# Finding a crystal with a given band gap among crystals of space group R3m

Here the question is which of 15 crystals of space group R3m reaches a band gap of 1.1 eV, give or take 0.1 eV. The band gap is computed for one candidate at a time, with LDA in GPAW 26.7.0. From earlier calculations we already know the formation energy of every candidate, as the following table shows.

| candidate | formation energy (eV/atom) |
|---|---|
| Al2TeSe | -0.4743 |
| In2SiS | -0.1201 |
| MgPbSeS | -0.9538 |
| HfPbO3 | -2.8337 |
| InBP2 | 0.1229 |
| HgPbS2 | -0.2827 |
| CeZrS2O2 | -2.7013 |
| AlAgSeS | -0.5734 |
| AlSbTeSe2 | -0.3767 |
| Hg2TeS | -0.1837 |
| SiGe3 | 0.0128 |
| CdPbSeS | -0.5414 |
| ZnGeN2 | -0.3062 |
| TaWCN | -0.5629 |
| ScBiTeSe2 | -0.8877 |

Among crystals of space group R3m, a higher formation energy has mostly gone with a smaller band gap in earlier results. This guides which candidate to try next. We start with In2SiS, which gives 0.0 eV. The result lies below the target, so we pick MgPbSeS, whose formation energy of -0.9538 eV/atom is lower. Its result is 0.5 eV. The value is too low. CeZrS2O2, whose formation energy is lower at -2.7013 eV/atom, comes next and gives 1.0 eV. With this result inside the tolerance, the search stops here, after three runs.